This search looks for a crystal with a net spin moment per atom of 0.085 μB, within 0.020 μB, among 12 crystals that contain titanium. Each candidate is calculated separately with PBEsol as implemented in CP2K 2026.2.

Earlier calculations give the following values of volume per atom for the candidates.

| candidate | structure | volume per atom (Å³) |
|---|---|---|
| Ti4Al7Co | Pmmm | 15.13 |
| CsTiI2Cl | P4/mmm | 33.78 |
| Sr2TiMnO6 | P4/mmm | 11.48 |
| HfTiSi | half-Heusler | 20.31 |
| Ti3Mn | Cu3Au type | 15.52 |
| CsTiICl2 | P4/mmm | 29.86 |
| CsTiCl3 | cubic perovskite | 25.50 |
| HfTi2TaO8 | C2/m | 11.22 |
| Ba4TiTa2FeO12 | I4/mmm | 13.36 |
| CaTi2S4 | spinel | 21.39 |
| TiCrCN | Cm | 9.02 |
| CsTiI3 | cubic perovskite | 38.04 |

Earlier results for crystals that contain titanium show that those with a larger volume per atom mostly have a larger net spin moment per atom. This guides the choice of candidates.

The first calculation, for Sr2TiMnO6, gives 0.301 μB. With the value too high, the next choice is TiCrCN, whose volume per atom of 9.02 Å³ is smaller. The calculation gives 0.000 μB. From the last two results, a linear estimate locates the target at a volume per atom of about 9.71 Å³. HfTi2TaO8, at 11.22 Å³, is the closest candidate left and gives 0.075 μB. The value is within the tolerance of the target, so this is the crystal that was looked for, and three runs were needed.